## Search for the biaxial strain in the (0001) plane at which Ga2O3 (R-3c) reaches a target minimum direct gap

For Ga2O3 (R-3c), the biaxial strain in the (0001) plane is varied until the minimum direct gap is 2.93 eV within 0.03 eV. All runs use PBEsol in VASP. No settings other than -1.6, -0.8, 0, +0.8 and +1.6 % are available for runs.

Starting at +0.8 % gives 2.80 eV.

The result lies below the target, and a single run gives no direction. The run at 0 % gives 2.93 eV.

This is within the tolerance. The search is complete after two runs.